We determine the biaxial strain in the (001) plane at which the mean nearest-neighbour distance of TlPt5Si (P4/mmm) reaches 2.5945 Å within 0.0020 Å, using SevenNet-0 calculations in SevenNet. Calculations are available only at the following settings: 0, +0.75, +1.5 and +2.25 %.

At 0 %, the initial calculation yields 2.5749 Å.
It is known that stretching a crystal usually moves its atoms apart. As the value so far is too low, the search moves to +0.75 %, which gives 2.5848 Å.
Taking the last two results as linear gives about +1.48 % for the target. The nearest available setting is +1.5 %, with 2.5950 Å.
This lies within the tolerance, and the search ends.